# Shear strain between [11-20] and [1-100] as a means of setting the volume per atom of CdTe (P3_121)

Calculations with LDA in SIESTA are used to locate the shear strain between [11-20] and [1-100] at which the volume per atom of CdTe (P3_121) reaches 28.461 Å³ to within 0.003 Å³. Runs are limited to 0, +1.5, +3 and +4.5 %, and no intermediate settings are available.

A first calculation is made at 0 % and gives 29.521 Å³. A value that is too high at the outermost setting leaves only one direction for the search. The next run therefore used +1.5 %, and the value obtained was 28.474 Å³. This step went the right way without reaching the target. Continuing in the same direction to +3 % gives 28.469 Å³. The last two results define a straight line that meets the target at about +5.4 %. At +4.5 %, the nearest setting available, the value is 28.461 Å³. The deviation from the target is now within the tolerance. In all, four runs were made.